The task is to find the biaxial strain in the (100) plane at which the volume per atom of SrHfTiPbO6 (I-4) reaches 12.642 Å³, within 0.030 Å³. We answer it with PBEsol calculations in VASP 6.6.1. Calculations are available only at -2, -1, 0, +1 and +2 %, so the answer has to be chosen from among these settings.

At 0 %, the first run gives a value of 12.727 Å³.

We know that stretching a crystal usually gives it more volume. With the value so far too high, this tells us to continue with -2 %, and that run yields 12.430 Å³.

Taking the last two runs as points on a straight line puts the target at roughly -0.6 %. Running at -1 %, as near to that as the settings allow, gives 12.579 Å³.

No available setting meets the tolerance. The settings -1 % and 0 % are neighbours and their results bracket 12.642 Å³, but both miss it by too much. The best we can offer is -1 %, which gives 12.579 Å³, while linear interpolation between the two places the target at roughly -0.6 %.